Which of 13 sheets that contain tellurium has an electron affinity of 4.892 eV, within 0.040 eV? We calculate the electron affinity candidate by candidate with PBEsol in GPAW 26.7.0. Earlier calculations give the band gap for every candidate, as the following table shows.

\begin{tabular}{lr}
\hline
candidate & band gap (eV) \\
\hline
Pt2SnTe6 & 0.30 \\
InSiTeS2 & 1.53 \\
WMo2Te2S4 & 1.47 \\
KSbTeSe & 0.60 \\
Ga3In3Te2Se4 & 1.47 \\
BaSb2Te4 & 0.79 \\
Al8Te2Se5S & 1.71 \\
GaBi3Te6 & 0.34 \\
SrBiTe2F & 0.82 \\
Bi4Sb2Te9 & 0.75 \\
Bi6Te6Se2S & 0.83 \\
PtSnTe4 & 0.00 \\
In2Te5 & 1.07 \\
\hline
\end{tabular}

Among sheets that contain tellurium, a larger band gap has mostly gone together with a smaller electron affinity in earlier results, and the search makes use of this.

We begin with Pt2SnTe6 and find 4.375 eV.

Too low. Next comes PtSnTe4, with a smaller band gap of 0.00 eV. We obtain 4.855 eV.

This crystal matches the target of 4.892 eV, and the search stops after two runs.